Which of 9 crystals that contain antimony has an effective hole mass of 3.033 mₑ, within 0.030 mₑ, is examined here with LDA in CP2K, the effective hole mass being calculated for one candidate at a time. The crystal structures had previously been relaxed with r2SCAN. The following table lists the candidates together with their minimum direct gap, taken from earlier calculations.

| candidate | structure | minimum direct gap (eV) |
|---|---|---|
| Al5SbAs3P | Cm | 0.9 |
| Al6Sb5P | Pmm2 | 0.7 |
| Al6Sb3As2P | Cm | 0.6 |
| Al7Sb3As4 | R3m | 0.5 |
| GaAlSb2 | Cm | 0.3 |
| Mg2Sb2O7 | C2/m | 2.4 |
| Na3SbSeS3 | R3m | 1.6 |
| Al3GaSb4 | Cc | 0.7 |
| Al8SbAs7 | Pm | 1.2 |

Among crystals that contain antimony, a larger minimum direct gap has been found in earlier results to go mostly with a larger effective hole mass, and the selection was guided accordingly.

For Al8SbAs7, the first crystal calculated, the effective hole mass comes out as 0.281 mₑ.

The result lies below the target. Accordingly, Mg2Sb2O7, whose minimum direct gap of 2.4 eV is larger, is calculated next and gives 3.053 mₑ.

This crystal is therefore the one that was sought, and the search was concluded after two runs.